Finding the crystal among crystals that contain scandium with the wanted minimum direct gap

The aim here is to find, among 12 crystals that contain scandium, one with a minimum direct gap of 0.87 eV to within 0.10 eV. Each candidate gets its own PBE calculation in CP2K 2026.2, one after the other. Earlier calculations already give the mean nearest-neighbour distance of each candidate, listed below.

```
candidate    structure  mean nearest-neighbour distance (Å)
ScAlN2             R3m                                 1.96
YScAl2Ga4N8      I-4m2                                 1.97
Sc2AlN3          P-3m1                                 2.17
ScAlSi2O7           C2                                 1.70
Sc2GaInN4         Pmm2                                 2.21
ScZnAlO4           R3m                                 1.95
ScAlO3            Pnma                                 1.94
Sc2Sb2Te5Se         Pm                                 2.89
Sc2CS              R3m                                 2.22
ScTaSn2O6         Pmm2                                 2.01
MgScS2I          I-4m2                                 2.59
ScFe2BiO6           R3                                 2.02
```

For crystals that contain scandium, past results suggest that a smaller minimum direct gap usually comes with a larger mean nearest-neighbour distance. We pick candidates with that in mind.

The search opens with Sc2AlN3. Its minimum direct gap is 1.85 eV. That is too high, so we moved to a crystal with a larger mean nearest-neighbour distance: MgScS2I, at 2.59 Å. It gives 2.00 eV. The result for MgScS2I moved away from the target, against the rule of thumb, so the mean nearest-neighbour distance is not all that matters. We carry on with the search. To bring the value down to the target, we chose a crystal with a larger mean nearest-neighbour distance, namely Sc2Sb2Te5Se at 2.89 Å. The result is 0.89 eV. This is the one we were looking for, found after three runs.